For ZnIn2SnO6 (R3), which strain along [0001] under uniaxial stress brings the uniaxial stress to -1.858 GPa? We accept a result within 0.400 GPa. Calculations are done with PBEsol+D3, using SIESTA 5.4.2. The available settings are -2.4, -1.2, +1.2 and +2.4 %. No other values can be run.

Starting at +1.2 % gives 1.851 GPa. We try -2.4 % next, because the value is too high and more stretching needs more tensile stress. The run gives -3.674 GPa. The last two runs define a straight line. It meets the target at roughly -1.2 %. At -1.2 %, the nearest setting, we get -1.860 GPa. Close enough. The search stops after three runs.